We sought the strain along [110] under uniaxial stress at which the band gap of GeSnO2 (P4/nmm) reaches 0.917 eV, within 0.008 eV. The band gap was calculated with rev-vdW-DF2 in VASP 6.6.1. Only 0, +1, +2 and +3 % are available as settings for the runs.

A first calculation at +2 % yields 1.013 eV.

This is too high. To find the direction, we made a second run at +3 %, which gives 1.066 eV.

A straight line through the last two runs points to about +0.2 %. The run at 0 %, the nearest setting, gives 0.913 eV.

The target was 0.917 eV, and this result is within the tolerance. The search ended after three runs.